For LuNi4P2 (P4_2/mnm), we seek the biaxial strain in the (100) plane at which the volume per atom comes to 12.283 Å³ within 0.010 Å³, using PBEsol calculations in the unnamed plane-wave code. Calculations are available only at -0.75, 0, +0.75 and +1.5 %, so the answer must be chosen from these settings.

The search begins at −0.75 % with a value of 12.112 Å³.

It is known that stretching a crystal usually gives it more volume. The present value is too low, so the search moves to 0 % and obtains 12.198 Å³.

From a linear estimate based on the last two runs, the target should lie near +0.74 %. The run at +0.75 %, the nearest available setting, gives 12.285 Å³.

This meets the target of 12.283 Å³ within the tolerance, and no further runs are needed.